A search of crystals that contain germanium for a prescribed minimum direct gap

For 14 crystals that contain germanium, the minimum direct gap is not yet known. The crystal that reaches 1.23 eV, within 0.10 eV, is located by calculating the candidates successively with revTPSS in VASP. The crystal structures had previously been relaxed with PBEsol, and these calculations were made on the relaxed structures. Known in advance for all candidates is the mean atomic mass, as listed here:

| candidate | structure | mean atomic mass (u) |
|---|---|---|
| Ge3Sn3N8 | R3 | 49.0 |
| SiGeN2O | P2_1 | 28.9 |
| HfTi2GeO8 | Pmm2 | 39.6 |
| In2SiGeO7 | Cm | 40.2 |
| Ge5Te2Se2S | Cm | 80.8 |
| GeO2 | P4_2/mnm | 34.9 |
| Si2GeO6 | C222 | 25.0 |
| Na2GeO3 | Cmc2_1 | 27.8 |
| GeSn2Te2Se | P3m1 | 107.4 |
| SiGeSn2O8 | I-4 | 38.8 |
| Si3Ge3N8 | P-6 | 29.6 |
| Zr3Ge3N8 | R3 | 43.1 |
| MgGeN2 | P3m1 | 31.2 |
| Ge2TeS | R3m | 76.2 |

Within crystals that contain germanium, earlier calculations show that a smaller minimum direct gap mostly accompanies a higher mean atomic mass. Candidates are chosen with this in mind. The first candidate is GeSn2Te2Se, for which the minimum direct gap comes out as 0.22 eV. Since the value is too low, Ge5Te2Se2S is calculated next, its mean atomic mass (80.8 u) being lower. The result is 0.33 eV. As the result falls short of the target, the next candidate should have a lower mean atomic mass. Ge2TeS, with 76.2 u, gives 0.36 eV. A lower mean atomic mass is called for, as the last value was too low. For Ge3Sn3N8, with a mean atomic mass of 49.0 u, the calculation gives 0.73 eV. This is too low, so a crystal with a lower mean atomic mass is taken next: In2SiGeO7, whose mean atomic mass is 40.2 u. It gives 2.67 eV. On a linear estimate from the two most recent results, the target corresponds to a mean atomic mass near 46.7 u. The closest remaining candidate is Zr3Ge3N8, at 43.1 u. Its result is 2.40 eV. The search is concluded with a negative result. According to the results so far and the rule applied, the mean atomic mass of the sought crystal ought to lie in the interval from 43.1 u to 49.0 u. Every untried candidate lies outside it. The closest value recorded is 0.73 eV, for Ge3Sn3N8.